This section describes how I searched for the biaxial strain in the (001) plane at which the in-plane stress of PaIr3 (Cu3Au type) equals -5.8 GPa within 1.0 GPa, with calculations at the r2SCAN level in the unnamed plane-wave code. Only -2.4, -1.2, +1.2 and +2.4 % can be used as settings.

At +2.4 %, the first calculation yields 9.8 GPa.

The value so far is too high. Since more stretching needs more tensile stress, I moved to +1.2 %, which gave 5.2 GPa.

A straight line through the last two runs reaches the target at about -1.7 %. The nearest available setting is -1.2 %, which gives -5.9 GPa.

That is close enough to the target of -5.8 GPa, and no further runs were needed.